To see where the strain normal to the plane of Li6BiP (P-6m2) comes to 0.076 % within 0.005 %, I varied the biaxial strain in the (0001) plane and calculated each case with PBEsol in SIESTA 5.4.2. The settings available to me are -1.5, -0.75, +0.75 and +1.5 %, and nothing in between.

At +1.5 %, the first result was -0.023 %. The value so far was too low. Since a crystal that is stretched in a plane usually gets thinner across it, I knew which side to go to, and the next run at -0.75 % gave 0.036 %. A linear estimate from the two latest runs gives about -2.28 %. The nearest available setting is -1.5 %, and there the result was 0.076 %. That falls within the tolerance, so I did not need further runs. It took three runs in all.